**Worked example: the biaxial strain in the (100) plane at which TaW (Cmme) reaches a given in-plane stress**

The task is to find the biaxial strain in the (100) plane at which TaW (Cmme) has an in-plane stress of 3.7 GPa, within 0.4 GPa. Each trial is an EAM calculation in LAMMPS 22 Jul 2025. The calculations can be carried out only at the following settings: -1, -0.5, +0.5 and +1 %.

At −1 % the calculation gives −3.6 GPa. As the current value is too low and more stretching needs more tensile stress, the search moves to +0.5 %. This gives 1.8 GPa.

A linear estimate from the last two runs puts the target at roughly +1.03 %. The nearest setting we can use is +1 %, and there the result is 3.6 GPa. This meets the target of 3.7 GPa within the tolerance, and the search ends after three runs.